**Searching crystals of space group P1 for a wanted effective electron mass**

The question was which of these 9 crystals of space group P1 has an effective electron mass of 0.38 mₑ, give or take 0.04 mₑ. I ran the candidates one by one with PBEsol in Quantum ESPRESSO. From earlier calculations, the candidates have the following band gaps.

```
candidate     band gap (eV)
MgZn3Cd2O6             0.47
K2Li8NbSbO10           3.62
Ge3Se4O2               1.29
TiSi2GeN4O2            2.63
Li2SnS2O               1.56
Li3AlGa2SO5            3.09
Ge3Se5O                0.94
BPSO3                  4.75
Ga6In2SbAsP6           0.62
```

For crystals of space group P1, earlier results show a clear trend. A larger band gap usually means a larger effective electron mass. So I picked candidates with that in mind.

First up was Ga6In2SbAsP6. The result was 0.07 mₑ.

Too low. Next was Ge3Se4O2, with a larger band gap of 1.29 eV. The result was 0.33 mₑ.

A linear estimate from the last two results points to a band gap near 1.42 eV. The closest remaining candidate is Li2SnS2O (1.56 eV). The result was 0.39 mₑ.

That matches 0.38 mₑ within the tolerance. This is the one. It took three runs.